We want to find the biaxial strain in the (0001) plane at which HfWSiC (R3m) has a volume per atom of 13.83 Å³, give or take 0.02 Å³. To find it, we run PBEsol calculations in VASP. The available settings are limited to -3, -2, -1 and 0 %.

We start at 0 % and get 14.00 Å³.
Our current value is too high, and stretching a crystal usually gives it more volume. The search therefore moves to -2 %, which gives 13.79 Å³.
Since the runs at -2 % and 0 % bracket the target, the next run is at -1 %, in between. The result is 13.90 Å³.
Between the neighbouring settings -2 % and -1 %, the results bracket the target of 13.83 Å³, but neither lies within the tolerance. So no available setting works here. The nearest is -2 %, giving 13.79 Å³, and a straight line between the two results suggests the target would be met at about -1.6 %.